Screening crystals of space group P3m1 for a target maximum zone-centre phonon frequency without LO shift

The aim is to find, among 13 crystals of space group P3m1, one with a maximum zone-centre phonon frequency without LO shift of 711.45 cm⁻¹, to within 20.00 cm⁻¹. The maximum zone-centre phonon frequency without LO shift is calculated with PBEsol in the unnamed code, one candidate at a time.

The table sets out the volume per atom of every candidate, as known from earlier calculations.

```
candidate	volume per atom (Å³)
MgCu3O4	11.28
Al3Ga2InAs6	23.62
Ta3VCN3	10.27
Al5GaAs3N3	15.87
Mg2AsI	31.24
VMoSiC	11.68
Zn2TeSe	25.11
CuInS2	20.77
NbAlC2	12.25
ZrHf2C2N	12.13
Ga3AsP2	20.93
LiCuHBr	14.41
Cd4Pb2SeS5	28.06
```

Among crystals of space group P3m1, a larger volume per atom has mostly gone with a lower maximum zone-centre phonon frequency without LO shift in earlier results. The choice follows this.

First comes Mg2AsI. Its maximum zone-centre phonon frequency without LO shift is 342.39 cm⁻¹. As the value is below the target, CuInS2 is chosen next for its smaller volume per atom of 20.77 Å³. It yields 328.70 cm⁻¹. Contrary to the rule of thumb, the result for CuInS2 moves away from the target, so the volume per atom is only a rough guide. The search continues. As the value is below the target, Ta3VCN3 is chosen next for its smaller volume per atom of 10.27 Å³. It yields 692.73 cm⁻¹. That matches the target of 711.45 cm⁻¹ within the tolerance, so this is the crystal looked for, found after three runs.